Candidates from films that contain zirconium for a required density of states near the Fermi level

Candidates: 9 films that contain zirconium. Wanted: a density of states near the Fermi level of 1.548 states/eV per atom, allowing 0.050 states/eV per atom. Each is calculated in turn with PBEsol in Quantum ESPRESSO.

Mean nearest-neighbour distance for each candidate, from earlier calculations:

```json
[
  {"candidate": "Zr3Hf(11-20)", "crystal structure": "P-6m2", "film": "4.8 Å", "mean nearest-neighbour distance (Å)": 2.975},
  {"candidate": "Zr2HfNbN4(11-20)", "crystal structure": "P-6m2", "film": "4.6 Å", "mean nearest-neighbour distance (Å)": 2.065},
  {"candidate": "ZrCu2P2(0001)", "crystal structure": "P-3m1", "film": "18.2 Å", "mean nearest-neighbour distance (Å)": 2.328},
  {"candidate": "CsZrBr3(10-10)", "crystal structure": "P6_3/mmc", "film": "6.9 Å", "mean nearest-neighbour distance (Å)": 2.922},
  {"candidate": "ZrNbCN(11-20)", "crystal structure": "P3m1", "film": "4.7 Å", "mean nearest-neighbour distance (Å)": 2.064},
  {"candidate": "LiZr(100)", "crystal structure": "P4/nmm", "film": "6.0 Å", "mean nearest-neighbour distance (Å)": 2.948},
  {"candidate": "ZrHf4N5(010)", "crystal structure": "Immm", "film": "9.0 Å", "mean nearest-neighbour distance (Å)": 2.180},
  {"candidate": "Zr2Ag(001)", "crystal structure": "I4/mmm", "film": "6.1 Å", "mean nearest-neighbour distance (Å)": 2.937},
  {"candidate": "Zr4AuP(101)", "crystal structure": "P4/mcc", "film": "4.1 Å", "mean nearest-neighbour distance (Å)": 2.654}
]
```

Guide for the search: among films that contain zirconium, the mean nearest-neighbour distance and the density of states near the Fermi level have mostly risen together in earlier results, a larger mean nearest-neighbour distance going with a higher density of states near the Fermi level. The first crystal calculated is ZrNbCN(11-20), giving 0.744 states/eV per atom. Result below target. Next candidate Zr4AuP(101), whose mean nearest-neighbour distance of 2.654 Å is larger. It gives 1.051 states/eV per atom. Since the last result is too low, tried Zr3Hf(11-20) (a larger mean nearest-neighbour distance, 2.975 Å) and got 1.577 states/eV per atom. This is the crystal sought (target 1.548 states/eV per atom). Search stopped after three runs.